## Grüneisen parameter of BeTe (zinc blende) as a function of pressure

Calculations with PBEsol in VASP 6.6.1 are used to find a suitable pressure for BeTe (zinc blende). The target is a Grüneisen parameter of 0.804. The tolerance is 0.007. Runs are possible only at the following settings: 0, 2, 4 and 6 GPa.

Run one uses 4 GPa. It yields 0.761.
Since the value is too low, the setting has to change. Which way to change it is unknown after one run. The run at 0 GPa gives 0.853.
A straight line through the last two runs reaches the target at about 2.1 GPa. The nearest available setting is 2 GPa. The run at 2 GPa gives 0.802.
The result matches the target of 0.804 within the tolerance. No further runs are needed.